My aim was a crystal with an ionisation energy of 4.395 eV, within 0.070 eV, chosen from 13 films that contain sulfur. I calculated each candidate's ionisation energy in turn with PBE in Quantum ESPRESSO.

I started from earlier calculations, which provide the band gap of every candidate, as listed below.

| candidate | crystal structure | film | band gap (eV) |
|---|---|---|---|
| Mg5Se2S3(11-20) | R3m | 6.2 Å | 2.865 |
| Zn2SeS(11-20) | P3m1 | 7.9 Å | 2.332 |
| Rh2S3(0001) | R-3c | 10.6 Å | 0.372 |
| SnPb2Se2S(11-20) | P3m1 | 6.5 Å | 0.522 |
| Sn4PbTe2S3(11-20) | R3m | 6.5 Å | 0.510 |
| Zr5S2O8(001) | – | 14 Å, S at the surface | 2.214 |
| OsS2(001) | Pa-3 | 8.5 Å | 0.468 |
| Mg5Te2S3(100) | I-4m2 | 4.3 Å | 1.817 |
| WSBr(001) | F-43m | 10.1 Å | 0.682 |
| RbNaS(111) | – | 9 Å, Na at the surface | 1.634 |
| Ge4Se5S3(100) | C2 | 5.1 Å | 1.289 |
| Zn5Se2S3(11-20) | R3m | 5.9 Å | 2.385 |
| AgBiS(010) | Pnma | 6.6 Å | 0.517 |

Earlier results offer a useful hint for films that contain sulfur. Those with a larger band gap mostly also have a higher ionisation energy, so I chose with that in mind.

The search opens with Zn2SeS(11-20), whose ionisation energy turns out to be 6.019 eV.

The result is above the target, so I picked SnPb2Se2S(11-20), whose band gap is smaller at 0.522 eV. It gives 4.412 eV.

That value is what I was looking for, so the search ends with this crystal.